# Search for the thickness of a film with (111) faces at which W (bcc) reaches a given mean nearest-neighbour distance

At which thickness of a film with (111) faces does the mean nearest-neighbour distance of W (bcc) reach 2.601 Å, within 0.008 Å? Calculations with PET-MAD-S 1.6 in UPET answer this. The available settings are 3.6, 7.3, 10.9 and 14.6 Å. Runs at other settings are not possible.

A first run at 3.6 Å yields 2.484 Å. Result of the first run, at the edge of the range: too low. The search therefore moves to the only side left and runs 7.3 Å, obtaining 2.596 Å. The run at 7.3 Å gives 2.596 Å, which meets the target of 2.601 Å. The search took two runs.